Using MACE-MPA-0 in MACE 0.3.16, I searched for the biaxial strain in the (100) plane at which Ni2Pt2Si3Ge (Pm) has an in-plane stress of 3.524 GPa, within 0.400 GPa. The available runs are at -2, -1, +1 and +2 %, and computing at any other setting was not possible.

At −2 %, the first calculation comes out at −4.336 GPa. Here the physics helps: more stretching needs more tensile stress. With the current value too low, the search moves to −1 %, giving −2.112 GPa. The last two results, joined by a straight line, hit the target at roughly +1.5 %. So next is +2 %, giving 3.746 GPa. Close enough: the result is within tolerance, and three runs were needed in total.

Here are all the runs described above, in the order I made them:

| strain (%) | in-plane stress (GPa) |
|---|---|
| −2 | −4.336 |
| −1 | −2.112 |
| 2 | 3.746 |